### Screening crystals of space group R3m for a chosen longitudinal speed of sound

The task is to find which of 15 crystals of space group R3m has a longitudinal speed of sound of 3.138 km/s, within 0.100 km/s. The longitudinal speed of sound is calculated for one candidate at a time, with PET-OMAD-S in UPET. The mean atomic mass is known for all candidates. The table lists it.

| candidate | mean atomic mass (u) |
|---|---|
| In2SbP | 96 |
| Ga7Sb4As3 | 86 |
| AlGa3InP5 | 51 |
| Ta3C2 | 113 |
| Hf6NbC4N3 | 90 |
| HgCdSe2 | 118 |
| TiAl2Cu | 41 |
| BaTiO3 | 47 |
| Zn7CdTe8 | 99 |
| YSc2InN4 | 44 |
| Si9Sn | 37 |
| Cd2PCl | 73 |
| GaBSbAs | 69 |
| Al5SbAs2P2 | 47 |
| GaInAs2 | 84 |

For crystals of space group R3m, earlier results link mean atomic mass and longitudinal speed of sound. A higher value of one mostly comes with a lower value of the other. The choice of candidates follows this. GaInAs2 is calculated first. It gives 4.199 km/s. This is above the target. The next crystal is Ta3C2, whose mean atomic mass of 113 u is higher. It gives 4.915 km/s. Ta3C2 does not follow the rule of thumb. Its result lies further from the target. Clearly the mean atomic mass is not the whole story, and the search continues. A result above the target calls for a crystal with a higher mean atomic mass. The next candidate, HgCdSe2 (118 u), gives 3.198 km/s. This is within the tolerance. This crystal is the one sought.